Among 14 crystals of space group P-4m2 that contain antimony, one with a volume per atom of 21.82 Å³, within 0.70 Å³, is to be found. Candidates are calculated one by one with PET-OMAD-S in UPET 0.3.1. We already know the mean atomic mass of all candidates:

| candidate | mean atomic mass (u) |
|---|---|
| In2BiSb | 140 |
| B2SbN | 39 |
| YScPt2Sb2 | 128 |
| AlGa2Sb4As | 91 |
| Ga2SbN | 69 |
| Al4BiSb3 | 85 |
| Cd2AgAuSb2 | 129 |
| LuYPt2Sb2 | 150 |
| GaAlSb2 | 85 |
| Ga4SbP2N | 60 |
| B2SbP | 44 |
| AlIn3Sb4 | 107 |
| In3CuSb2Se2 | 101 |
| B2SbAs | 55 |

Earlier calculations on crystals of space group P-4m2 that contain antimony show that the volume per atom mostly increases with the mean atomic mass. This rule, which we apply only to crystals of space group P-4m2 that contain antimony, guides the choice.

The first candidate is Cd2AgAuSb2, and its volume per atom comes out as 23.45 Å³. Too high. We therefore choose YScPt2Sb2, whose mean atomic mass is lower (128 u), and find 22.09 Å³. This is the crystal we were looking for, so the search ends after two runs.